At what strain along [100] under uniaxial stress does the minimum direct gap of Sn2TeSe (Pmn2_1) come to 1.35 eV, within 0.01 eV? Calculations with TASK in GPAW answer this. Structural relaxation preceded the calculations and was done with r2SCAN+rVV10. Results are available solely for 0, +0.8, +1.6 and +2.4 %.

A first calculation at 0 % yields 1.41 eV.

With the first run at the end of the range already too high, the remaining candidates lie on one side. Of these, +1.6 % comes next and gives 1.35 eV.

The result matches the target of 1.35 eV within the tolerance, so the search ends after two runs.